Finding the biaxial strain in the (0001) plane that sets the volume per atom of WMo6 (R-3)

The target is a volume per atom of 15.23 Å³ for WMo6 (R-3), within 0.02 Å³. The setting to vary is the biaxial strain in the (0001) plane. Each run uses EAM in LAMMPS. The choice of setting is limited to -3, -2, -1 and 0 %.

The calculation at 0 % comes first. It gives 15.70 Å³. The value so far is too high. We know that stretching a crystal usually gives it more volume. So the next setting is -1 %. It gives 15.53 Å³. The last two runs give a straight line. It reaches the target at about -2.8 %. We run at -3 %, the nearest setting, and get 15.24 Å³. That is close enough. The search took three runs.

The runs are collected in the following table, in the order they were made.

| strain (%) | volume per atom (Å³) |
|---|---|
| 0 | 15.70 |
| -1 | 15.53 |
| -3 | 15.24 |